I have 12 crystals that contain nitrogen to choose from, and I want one with a density of 4.86 g/cm³ within 0.40 g/cm³. I compute the density for one candidate at a time, with PBE in VASP 6.6.1.

For every candidate I already have the mean atomic mass, given in this table.

| candidate | mean atomic mass (u) |
|---|---|
| Hf8C4N3 (R-3m) | 101 |
| SrPb2N2 (P-3m1) | 106 |
| P3N (Cu3Au type) | 27 |
| ScAl3N3 (Cm) | 24 |
| ScAl3N4 (P1) | 23 |
| Ca2Sn2N (P4/mmm) | 66 |
| Cr2GeN2 (R-3m) | 41 |
| GdN (I4mm) | 86 |
| Ga3Bi2N3 (R32) | 84 |
| AlIn3N2 (P6/mmm) | 67 |
| NbAl4N3 (Im-3m) | 30 |
| Ta3AlN4 (P4/mmm) | 78 |

Earlier results for crystals that contain nitrogen indicate that the density tends to be higher when the mean atomic mass is higher, so I chose candidates with this in mind.

The first calculation, for SrPb2N2, gives 8.18 g/cm³.

Above target, so the next candidate is Ga3Bi2N3, with a lower mean atomic mass of 84 u. It gives 7.46 g/cm³.

The value is above the target. I therefore chose Ca2Sn2N, with its lower mean atomic mass of 66 u, and got 4.88 g/cm³.

This crystal is the one that matches the target of 4.86 g/cm³, so the search is complete.